Here the question is which of 9 crystals that contain thallium reaches a minimum direct gap of 2.9 eV, give or take 0.1 eV. The minimum direct gap is computed for one candidate at a time, with LDA in VASP. The structures were not relaxed with the method used for these calculations. They come from an earlier relaxation with PBEsol. For all candidates, the mean atomic mass is known in advance:

```json
[
  {"candidate": "Tl2SiF6", "structure": "Fm-3m", "mean atomic mass (u)": 61.20},
  {"candidate": "VTlO3", "structure": "Pbcm", "mean atomic mass (u)": 60.66},
  {"candidate": "Tl2SnSe3", "structure": "P-1", "mean atomic mass (u)": 127.40},
  {"candidate": "CsTiTlF6", "structure": "P3m1", "mean atomic mass (u)": 55.46},
  {"candidate": "TaTlO3", "structure": "Pbcm", "mean atomic mass (u)": 86.67},
  {"candidate": "NbTlO3", "structure": "Pbcm", "mean atomic mass (u)": 69.06},
  {"candidate": "Tl2SiSe3", "structure": "P-1", "mean atomic mass (u)": 112.29},
  {"candidate": "TlHClF", "structure": "Ima2", "mean atomic mass (u)": 64.96},
  {"candidate": "BaTlSiH", "structure": "P3m1", "mean atomic mass (u)": 92.70}
]
```

Earlier results for crystals that contain thallium show that those with a higher mean atomic mass mostly have a smaller minimum direct gap, and we use this to guide the choice.

The search begins with Tl2SiF6, for which the minimum direct gap is 4.7 eV. The value is too high. BaTlSiH, whose mean atomic mass is higher at 92.70 u, comes next and gives 0.2 eV. A linear estimate from the last two results places the target near a mean atomic mass of 73.80 u. The nearest remaining candidate is NbTlO3 (69.06 u), which yields 2.9 eV. That is within the tolerance, so the search ends with this crystal.